A density of states near the Fermi level of 1.007 states/eV per atom, with a tolerance of 0.040 states/eV per atom, is to be found among 12 crystals that contain vanadium. Each candidate is calculated separately with revPBE in Quantum ESPRESSO. Prior to these calculations, the geometries were relaxed using another method, PBEsol.

For each candidate, the mean atomic mass is already available:

| candidate | structure | mean atomic mass (u) |
|---|---|---|
| V3Pt2Re3 | P-6m2 | 138 |
| Ti2V | P-6m2 | 49 |
| Ta2V2CrN5 | P3m1 | 59 |
| VMoS5 | I4mm | 44 |
| Hf2V | P-6m2 | 136 |
| VMoO5 | I4mm | 32 |
| Zr2V | P-6m2 | 78 |
| Sr2VMnO6 | P4/mmm | 38 |
| VO2 | rutile | 28 |
| VC | rock salt | 31 |
| VMoSe5 | I4mm | 77 |
| Sc2V | P-6m2 | 47 |

Since earlier results for crystals that contain vanadium show that a higher density of states near the Fermi level is mostly found together with a higher mean atomic mass, the candidates were chosen accordingly.

Ti2V was calculated first and gives 1.403 states/eV per atom. To bring the result down, VO2 was tried, having a lower mean atomic mass of 28 u. It gives 0.479 states/eV per atom. From a straight line through the two most recent results, a mean atomic mass of about 40 u is expected to meet the target. Sr2VMnO6, with 38 u, is nearest among those left and yields 0.209 states/eV per atom. Against expectation from mean atomic mass, the result for Sr2VMnO6 is further off. Thus mean atomic mass is not all that counts, and the search proceeds. To bring the result up, Sc2V was tried, having a higher mean atomic mass of 47 u. It gives 1.027 states/eV per atom. This crystal is thus the one that was sought, found after four runs.